Exercise: at which biaxial strain in the (001) plane does the mean nearest-neighbour distance of LaNbAlPbO6 (F-43m) reach 2.0462 Å, within 0.0030 Å? Calculations with PBE in the unnamed code answer this. We may compute the crystal at -4.5, -3, -1.5 and 0 % and at no other setting.

At 0 %, the first run gives 2.1051 Å. Because stretching a crystal usually moves its atoms apart, a result that is too high calls for −1.5 % next. It gives 2.0844 Å. A linear estimate gives about −4.3 %. The nearest setting that can be run is −4.5 %. It gives 2.0463 Å. This lies within the tolerance, so the search ends after three runs.

For reference, all runs of this exercise are tabulated below in the order performed.

```
strain (%)  mean nearest-neighbour distance (Å)
0                                        2.1051
−1.5                                     2.0844
−4.5                                     2.0463
```